At which thickness of a film with (100) faces does the work function of VO2 (P4_2/mnm) reach 5.82 eV, within 0.01 eV? Calculations with LDA in SIESTA answer this. Structure relaxation was done separately, with PBEsol. We can run at 4.5, 6.8, 9.1 and 11.3 Å. No other settings are possible.

We start at 4.5 Å. The result is 5.55 eV.

The first run sat at the edge of the available settings. Its value came out too low. All remaining candidates lie on one side, and 9.1 Å is next. It yields 5.85 eV.

The target lies between the results at 4.5 Å and 9.1 Å. The next run is at 6.8 Å, between the two. It gives 5.82 eV.

This falls within the tolerance of the target value, 5.82 eV. The search ends after three runs.